The in-plane stress of Sn2SeS3 (P3m1) is to be brought to −3.3 GPa, within 0.3 GPa, by choice of the biaxial strain in the (0001) plane. Runs at several settings are calculated with PET-OMat-S+D3(BJ) in UPET 0.3.1. Runs can be performed at the following settings only: -2, -1, +1 and +2 %.

First, +1 % is tried. This gives 1.2 GPa.

Because more stretching needs more tensile stress, a value that is too high indicates on which side the next setting should lie. The setting −1 % was taken and yielded −1.5 GPa.

Linear estimation from the last two runs points to about −2.3 %, so −2 % is used as the nearest setting. This yields −3.1 GPa.

Since the tolerance is satisfied, the search stops at this point, after three runs.